## Selection of a crystal from crystals of space group C2/m for a set formation energy

The question addressed was which of 11 crystals of space group C2/m would have a formation energy of -0.427 eV/atom with a tolerance of 0.070 eV/atom. Calculations with PBE in GPAW were performed on one candidate at a time.

Earlier calculations had already provided the mean nearest-neighbour distance for each candidate, as shown below.

| candidate | mean nearest-neighbour distance (Å) |
|---|---|
| W2Mo3 | 2.7423 |
| Li12I2BrCl9 | 2.6163 |
| Li2P3 | 2.3031 |
| Sc2AlN3 | 2.1518 |
| NaTi2BiO6 | 1.9528 |
| Sn5Te4Se | 3.1197 |
| Mn5CdTe6 | 2.8257 |
| Ge4Sn3Te7 | 3.0274 |
| VReSi4 | 2.5489 |
| YScAlN3 | 2.1617 |
| ScHf3Al2Ga2 | 2.9617 |

The choice of candidates was guided by earlier results for crystals of space group C2/m, in which the formation energy was mostly higher where the mean nearest-neighbour distance was larger. Starting with Sc2AlN3, the calculation gave -1.577 eV/atom. Being too low, the result led to the choice of W2Mo3, a crystal with a larger mean nearest-neighbour distance of 2.7423 Å, which yielded 0.000 eV/atom. By a linear estimate from the two latest results, the target corresponds to a mean nearest-neighbour distance of about 2.5824 Å. The closest remaining candidate, VReSi4 at 2.5489 Å, yielded -0.422 eV/atom. This crystal matched the target of -0.427 eV/atom, and the search ended after three runs.